# Target minimum direct gap: a search among crystals that contain lithium

Target: a minimum direct gap of 4.2 eV, within 0.1 eV, among 9 crystals that contain lithium. Candidates are calculated sequentially with EV93 in VASP 6.6.1. These calculations start from structures that had already been relaxed with r2SCAN.

The table below gives the known mean atomic mass of every candidate.

\begin{tabular}{lrr}
\hline
candidate & structure & mean atomic mass (u) \\
\hline
Sr2Li2SeSF2 & P4mm & 42 \\
LiTaO3 & R3c & 47 \\
Li2GeSe3 & Imm2 & 54 \\
LiGaS2 & I-42d & 35 \\
LiAlS2 & I-42d & 25 \\
LiLaO2 & P6\_3/mmc & 44 \\
LiInS2 & I-42d & 46 \\
LiTaS3 & R3c & 57 \\
LiYS2 & I-42d & 40 \\
\hline
\end{tabular}

The choice of candidate is guided by earlier results for crystals that contain lithium: in these, the mean atomic mass and minimum direct gap mostly move in opposite directions, so a higher mean atomic mass points to a smaller minimum direct gap. First, LiInS2 is calculated, giving 2.9 eV. The result lies below the target. We therefore move to a lower mean atomic mass and try LiGaS2 (35 u), which gives 3.7 eV. The last two results, joined by a straight line, indicate a mean atomic mass of around 28 u. The closest candidate still available is LiAlS2 (25 u). Its result is 4.3 eV. As this falls within the tolerance, the search ends with this crystal after three runs.